### Finding a crystal with a wanted minimum direct gap among films with (100) faces

The task is to pick from 11 films with (100) faces the one whose minimum direct gap is 0.68 eV, to within 0.08 eV. Each candidate in turn is calculated with r2SCAN+rVV10, using the unnamed code. We already know the mean nearest-neighbour distances from earlier calculations. They are:

\begin{tabular}{lrrr}
\hline
candidate & crystal structure & film & mean nearest-neighbour distance (Å) \\
\hline
PbSe2(100) & I4/mcm & 12.8 Å & 2.615 \\
TiGeO4(100) & Cmmm & 12.8 Å & 1.846 \\
Sr3SiO(100) & Pnma & 14.1 Å & 2.637 \\
AlCu2BS4(100) & I-4 & 10.1 Å & 2.030 \\
CuSbS2(100) & Pnma & 6.0 Å & 2.356 \\
BiVO4(100) & P4/nbm & 8.4 Å & 1.827 \\
Li3PS4(100) & I-42m & 8.3 Å & 2.153 \\
KLaTi2O6(100) & I-42m & 10.9 Å & 1.993 \\
Al4GaP5(100) & Imm2 & 7.8 Å & 2.328 \\
Ca4P2O(100) & I4/mmm & 9.0 Å & 2.518 \\
Pb7SeS6(100) & C2/m & 8.6 Å & 2.724 \\
\hline
\end{tabular}

Among films with (100) faces, those with a larger mean nearest-neighbour distance mostly have a smaller minimum direct gap, according to earlier results. The search follows this.

First comes Sr3SiO(100), with a result of 0.19 eV. The value is too low. Next comes Ca4P2O(100), whose mean nearest-neighbour distance is smaller, at 2.518 Å. It gives 1.02 eV. A linear estimate from the last two points gives a mean nearest-neighbour distance of about 2.567 Å. Of those left, PbSe2(100) comes nearest, with 2.615 Å. It gives 0.68 eV. So this crystal is the one. The search took three runs.